## Finding the share of As replaced by Sb at which Al4As3P (Pmm2) reaches a chosen lattice parameter c

At what share of As replaced by Sb does the lattice parameter c of Al4As3P (Pmm2) come to 5.875 Å, within 0.020 Å? Calculations with PBEsol in VASP will settle this. We should keep in mind that runs can only be made at the following settings: 0, 33.3, 66.7 and 100 %.

At 100 %, the starting point, the result is 5.972 Å. With the first run at one end of the range and its value too high, there is only one direction left to search. 66.7 % comes next and yields 5.874 Å. With this the target of 5.875 Å is reached within the tolerance, and the search ends after two runs. Interpolated between the runs, the exact value of 5.875 Å would lie near 67.0 %.